In this example we had 10 crystals of space group Fmm2 and wanted to find one with a formation energy of −0.351 eV/atom, within 0.050 eV/atom. We calculated the formation energy with PBE in VASP, one candidate at a time. Before starting, we collected the volume per atom of every candidate from earlier calculations, as shown in the following table.

```
candidate    volume per atom (Å³)
Si4Ge3Sn                    23.26
LaFeNi8Ge4                  13.48
Ga2Ag2TeSe3                 27.14
W5Si7Ge3                    14.20
Cd3BrCl3F2                  29.22
Ga2Tl2Te3Se                 31.31
FeCoNi2B2                    8.85
Rb2HfI3Cl3                  39.82
Li3PSe2S2                   21.59
Li8MnAg4                    16.92
```

We used a trend seen in earlier results for crystals of space group Fmm2: those with a larger volume per atom mostly had a lower formation energy. This guided which candidate we picked.

1. Our first calculation was for Si4Ge3Sn, which gave 0.061 eV/atom.
2. Since the value was too high, the next candidate needed a larger volume per atom. We took Cd3BrCl3F2 (29.22 Å³), which gave −1.323 eV/atom.
3. A straight line through the last two results gave about 25.03 Å³ for the volume per atom we needed. The closest candidate still available was Ga2Ag2TeSe3, at 27.14 Å³, and it gave −0.374 eV/atom.

The value lay within the tolerance, so this crystal was the one, and the search was complete after three runs.